The question is which of 12 crystals that contain aluminium has a formation energy of −0.4043 eV/atom, within 0.0400 eV/atom. I calculated the formation energy with MACE-MPA-0 in MACE, one candidate at a time.

The table below lists the mean nearest-neighbour distance of each candidate, as known from earlier calculations.

| candidate | structure | mean nearest-neighbour distance (Å) |
|---|---|---|
| AlGaAg2Te4 | I-4 | 2.70 |
| Al6CoAg | P-6m2 | 2.48 |
| Nb4VAlN6 | P3m1 | 2.13 |
| Lu4AlGa3O12 | R3 | 2.03 |
| AlSbP2 | R3m | 2.44 |
| NbAlFe2 | Heusler | 2.57 |
| TiAl2Ag | P3m1 | 2.81 |
| GaAlAs2 | Ima2 | 2.48 |
| Al12AgAu3 | Im-3m | 2.85 |
| Al2GaB3Sb6 | P3m1 | 2.41 |
| Al4CuAu | Cccm | 2.62 |
| Sc4AlGaIn2N8 | Fmm2 | 2.19 |

For crystals that contain aluminium, earlier results suggest that those with a larger mean nearest-neighbour distance mostly have a higher formation energy too. That helps narrow down which candidate to try. The first candidate is Lu4AlGa3O12, and its formation energy comes out at −2.9678 eV/atom. That's below the target. Next is TiAl2Ag, whose mean nearest-neighbour distance is larger at 2.81 Å, and it gives −0.0605 eV/atom. A straight-line fit to the last two points suggests a mean nearest-neighbour distance of about 2.72 Å. That makes AlGaAg2Te4 (2.70 Å) the best remaining pick, and it comes out at −0.3565 eV/atom. A straight line through the last two results puts the target at a mean nearest-neighbour distance of about 2.68 Å. Of the candidates left, Al4CuAu is closest (2.62 Å), and it gives −0.1895 eV/atom. Al4CuAu went in the opposite direction to what the mean nearest-neighbour distance suggested, so the mean nearest-neighbour distance is only a rough guide. Since the result is above the target, I picked a crystal with a smaller mean nearest-neighbour distance, NbAlFe2 with 2.57 Å, and got −0.3739 eV/atom. It's within the tolerance, so this is the one. Total: five runs.